This search covers 10 crystals with the wurtzite structure. It seeks a volume per atom of 27.78 Å³ (tolerance 1.00 Å³) and calculates it with HSE06 in VASP 6.6.1 for one candidate at a time.

The candidates and their known mean atomic masses:

| candidate | mean atomic mass (u) |
|---|---|
| BP | 21 |
| SiC | 20 |
| InSb | 118 |
| CdSe | 96 |
| InAs | 95 |
| CdO | 64 |
| CdS | 72 |
| CdTe | 120 |
| InP | 73 |
| HgTe | 164 |

Earlier results for crystals with the wurtzite structure show that those with a higher mean atomic mass mostly have a larger volume per atom. This guides the choice here.

1. First: CdO, with a volume per atom of 16.50 Å³.
2. Too low. Next comes InSb, with a higher mean atomic mass of 118 u, giving 35.04 Å³.
3. A straight line through the last two results puts the target at a mean atomic mass of about 97 u. Of those left, CdSe comes nearest (96 u) and gives 29.04 Å³.
4. Joining the last two results by a straight line points to a mean atomic mass of about 91 u. Among the rest, InAs, at 95 u, is closest. Its result is 28.42 Å³.

The match to 27.78 Å³ identifies this crystal as the one sought. Four runs were made in all.